### Locating a desired maximum zone-centre phonon frequency without LO shift among crystals that contain zinc

Here the aim was a maximum zone-centre phonon frequency without LO shift of 402 cm⁻¹, within 10 cm⁻¹, among 11 crystals that contain zinc. Each candidate was calculated in turn at the PET-OMAD-S level in UPET.

Known values of the mean atomic mass for all candidates are given in the following table.

```json
[
  {"candidate": "Mg3Zn3Se5S", "structure": "P3m1", "mean atomic mass (u)": 58.0},
  {"candidate": "MgZnP2C2", "structure": "Pmm2", "mean atomic mass (u)": 29.3},
  {"candidate": "Zn2Cd2TeSe3", "structure": "Cm", "mean atomic mass (u)": 90.0},
  {"candidate": "ZnCd4Se3S2", "structure": "Imm2", "mean atomic mass (u)": 81.6},
  {"candidate": "Zn2BeSeS2", "structure": "P3m1", "mean atomic mass (u)": 47.1},
  {"candidate": "ScZn2", "structure": "I4/mmm", "mean atomic mass (u)": 58.6},
  {"candidate": "Zn4TeSe2S", "structure": "Cm", "mean atomic mass (u)": 72.4},
  {"candidate": "Sc2ZnCuSi4", "structure": "P-4m2", "mean atomic mass (u)": 41.4},
  {"candidate": "ZnAl4Pt", "structure": "I422", "mean atomic mass (u)": 61.4},
  {"candidate": "TaZnSb2", "structure": "R3m", "mean atomic mass (u)": 122.5},
  {"candidate": "Mg2ZnAsP", "structure": "P3m1", "mean atomic mass (u)": 44.0}
]
```

Earlier results for crystals that contain zinc show that those with a higher mean atomic mass mostly have a lower maximum zone-centre phonon frequency without LO shift, and this trend guided the choice of candidates.

1. The first candidate, Zn2BeSeS2, gives a maximum zone-centre phonon frequency without LO shift of 579 cm⁻¹.
2. Being too high, the value calls for a higher mean atomic mass. For ZnAl4Pt, with 61.4 u, the result is 312 cm⁻¹.
3. Following the linear estimate of about 56.6 u for the mean atomic mass, the next candidate was Mg3Zn3Se5S (58.0 u), which yields 334 cm⁻¹.

With the results in hand and the search rule applied, the wanted crystal is expected to have a mean atomic mass between 47.1 u and 58.0 u. Among the candidates not yet tried, none lies in that range, and the search therefore ends here. The closest value was found for Mg3Zn3Se5S, namely 334 cm⁻¹.